My aim was to find the share of W replaced by Mo for which the formation energy of W3Si5Ge (Cm) comes to -0.5113 eV/atom with an accuracy of 0.0100 eV/atom. I did this with PET-OMAD-S in UPET 0.3.1. I could only run the calculations at 0, 33.3, 66.7 and 100 %.

At 66.7 %, where I began, the value came out as -0.4799 eV/atom.

With the value too high and only one point so far, I needed a second run to see the trend. At 33.3 % I got -0.4207 eV/atom.

Using the last two runs for a linear estimate, I expected the target at roughly 84 %. At 100 %, the closest setting I had, the result was -0.5302 eV/atom.

My search ended without a suitable setting. The target of -0.5113 eV/atom falls between the results of 66.7 % and 100 %, and since these are neighbours, there is nothing in between to try. The closest result is -0.5302 eV/atom, for 100 %. Interpolating linearly, I would expect the target at about 87 %.